## Data for MgZn2In2O6 (R3m): minimum direct gap against biaxial strain in the (0001) plane

Sought: the biaxial strain in the (0001) plane that gives MgZn2In2O6 (R3m) a minimum direct gap of 0.859 eV, within 0.005 eV. All runs were made with PBE in SIESTA 5.4.2. No settings other than 0, +0.8, +1.6 and +2.4 % were considered in the calculations.

At 0 %, the first run yields 0.952 eV. A value that was too high was obtained in the first run, which used one of the two extreme settings. The remaining candidates all lay on one side, and +1.6 % was taken next. The result was 0.890 eV. By a linear estimate from the last two runs, the target lies at about +2.40 %. The run is made at the nearest available setting, +2.4 %, and gives 0.861 eV. The target 0.859 eV is thereby reached within the tolerance, and no further runs were made.